This run series determines the biaxial strain in the (0001) plane at which the mean nearest-neighbour distance of HgCdSe2 (R3m) reaches 2.623 Å, within 0.001 Å. Each run is a PBEsol calculation in GPAW 26.7.0. Calculations are restricted to the settings -3, -2, -1 and 0 %.

The starting setting is −1 %. The calculated value there is 2.632 Å. The current value is too high. It is known that stretching a crystal usually moves its atoms apart. The search therefore moves to −2 %, which gives 2.623 Å. This value lies within the tolerance. The search is complete after two runs.